Using PBE in VASP, we search for the biaxial strain in the (0001) plane at which the density of ZrMnO3 (R3c) equals 5.40 g/cm³ within 0.01 g/cm³. In this exercise, calculations are limited to -3, -2, -1 and 0 %.

The calculation at -2 % comes out at 5.34 g/cm³. So far the value is too low. Since stretching a crystal usually lowers its density, the next run uses -3 %, which gives 5.40 g/cm³. This lies within the tolerance of the target, so no further runs are needed.